The aim is the biaxial strain in the (001) plane at which FeCo3 (Pmm2) has a volume per atom of 10.959 Å³, within 0.010 Å³. Runs with CHGNet 0.3.0 in the chgnet package are used to find it. Runs are available only at -1, -0.5, 0, +0.5 and +1 %.

The run at 0 % comes first and gives 10.922 Å³. It is known that stretching a crystal usually gives it more volume. The value so far being too low, +1 % was chosen next and gave 11.041 Å³. By a straight line through the two latest values, the target lies at about +0.31 %. At +0.5 %, the nearest setting, the result is 10.979 Å³. The target of 10.959 Å³ falls between the results of the neighbouring settings 0 % and +0.5 %. No setting lies between them, and neither result is within the tolerance. +0.5 % gives the closest value, 10.979 Å³. Linear interpolation estimates the crossing at about +0.32 %.

Below, each run appears in the order in which it was made.

| strain (%) | volume per atom (Å³) |
|---|---|
| 0 | 10.922 |
| 1 | 11.041 |
| 0.5 | 10.979 |